We screen 10 crystals that contain gallium for a minimum direct gap of 1.914 eV, within 0.080 eV, calculating one candidate after another with PW91 in Quantum ESPRESSO. The crystal structures were relaxed beforehand with PBEsol. Each candidate's mean atomic mass is already available, as listed below.

```
candidate   structure  mean atomic mass (u)
GaB2SbN2           Cm                    40
Al2GaSbAs2      I-4m2                    66
GaInO3             R3                    47
GaInN2           P3m1                    53
Al2GaP3          Imm2                    36
Al2GaAs2P       I-4m2                    51
Al2GaAs3         Imm2                    58
MgAlGaO4          R3m                    26
ScGaN2           P3m1                    36
Al2GaSb3         Imm2                    81
```

Among crystals that contain gallium, a higher mean atomic mass has mostly gone with a smaller minimum direct gap in earlier results. The search uses this as a guide.

The search begins with ScGaN2, at 2.336 eV.

Since the value exceeds the target, GaInO3 follows, with a higher mean atomic mass (47 u) and a result of 1.838 eV.

This is within tolerance of the target, 1.914 eV, so this crystal is the one sought. The search took two runs.